Search of crystals that contain mercury for a target density

Objective: identify which of 12 crystals that contain mercury has a density of 5.831 g/cm³, within 0.200 g/cm³. The density is calculated with PBEsol in VASP, one candidate at a time. The mean atomic mass of each candidate is already known and is listed below.

```
candidate,mean atomic mass (u)
LaHg (CsCl type),170
CuHg4As3 (P-6m2),136
Zn2Hg4Te3SeS2 (Pm),122
MgCd2HgTe4 (I-4),120
Hg3TeS2 (I-4m2),132
Ba2Hg3As2O2 (I4/mmm),118
Be2HgSeS2 (Imm2),60
MgHgNF (P3m1),64
Zn2Hg2Te3S (Pmm2),118
AgHgPS3 (Cc),73
Hg4Te3S (I-42m),152
Ag2HgSiTe3S (Cm),107
```

For crystals that contain mercury, earlier results show that those with a higher mean atomic mass mostly have a higher density. The next candidate is chosen on this basis.

First run: Hg4Te3S, giving 7.865 g/cm³. The result is above the target, so the next candidate has a lower mean atomic mass: Ag2HgSiTe3S, at 107 u. It gives 6.339 g/cm³. To bring the value down, a crystal with a lower mean atomic mass is taken: AgHgPS3, at 73 u. Its result is 5.743 g/cm³. This crystal satisfies the requirement, so no further candidates are checked. Total: three runs.